This search runs through 12 crystals of four elements one at a time, calculating the mean nearest-neighbour distance with rVV10 in VASP, until one gives 2.489 Å within 0.060 Å.

For each candidate, the mean atomic mass is known in advance. The table lists it.

| candidate | structure | mean atomic mass (u) |
|---|---|---|
| VRe3Se2S6 | P3m1 | 80.0 |
| TaWSe3S | P3m1 | 105.6 |
| HfSnSeS3 | P3m1 | 78.7 |
| SnPbSeS | Pmc2_1 | 109.2 |
| Mg3Sb2As2P2 | P-42m | 58.7 |
| Al4TeSeS2 | P3m1 | 47.3 |
| ZnGe2SnO5 | P3m1 | 45.5 |
| HfZnGe2O5 | P3m1 | 52.1 |
| SiGe4SnN8 | R3m | 39.2 |
| WMoTe3S | C2/m | 115.8 |
| VCuH4O4 | P-1 | 18.3 |
| H4SeCN2 | P-42_1m | 15.4 |

For crystals of four elements, earlier results link a higher mean atomic mass to a larger mean nearest-neighbour distance in most cases. Candidates are chosen with this in mind.

The search starts with WMoTe3S, which gives 2.602 Å. The value is too high. The candidate SnPbSeS has a lower mean atomic mass, 109.2 u, and its result is 2.745 Å. With SnPbSeS, the value moved away from the target instead of toward it. The mean atomic mass is only a rough guide. The search proceeds. Since the value is above the target, the search moves to a lower mean atomic mass. VRe3Se2S6, at 80.0 u, yields 2.437 Å. With this result inside the tolerance, the crystal is identified and the search is complete after three runs.